This search goes through 10 films with (100) faces that contain arsenic for a surface energy of 0.298 J/m², within 0.020 J/m². PBE calculations in VASP treat one candidate at a time. The table lists the mean nearest-neighbour distance of each candidate, taken from earlier calculations.

| candidate | crystal structure | film | mean nearest-neighbour distance (Å) |
|---|---|---|---|
| Ga5Sb2As2P(100) | Imm2 | 6.3 Å | 2.48 |
| Ga2AsP(100) | Pmn2_1 | 5.9 Å | 2.39 |
| In5Sb2As3(100) | Imm2 | 4.5 Å | 2.67 |
| Al3Ga2As5(100) | Imm2 | 4.1 Å | 2.42 |
| BaNiCuAs2(100) | I-4m2 | 6.3 Å | 2.55 |
| Al4GaAs5(100) | Imm2 | 6.1 Å | 2.47 |
| Al3Ga2Sb4As(100) | Imm2 | 4.3 Å | 2.59 |
| Ga5AsP4(100) | Imm2 | 7.9 Å | 2.37 |
| CuAs2(100) | Pnnm | 4.7 Å | 2.35 |
| Na2PdAs2(100) | Cmcm | 12.0 Å | 2.68 |

In earlier results for films with (100) faces that contain arsenic, mean nearest-neighbour distance and surface energy mostly move in opposite directions. A candidate with a larger mean nearest-neighbour distance is therefore expected to have a lower surface energy. Al3Ga2As5(100) comes first. Its surface energy is 0.523 J/m². That is too high, so the next candidate has a larger mean nearest-neighbour distance: Al3Ga2Sb4As(100), at 2.59 Å. It gives 0.430 J/m². Above the target. Na2PdAs2(100) has a larger mean nearest-neighbour distance, 2.68 Å, and gives 0.291 J/m². The result lies within the tolerance, so this is the crystal being sought.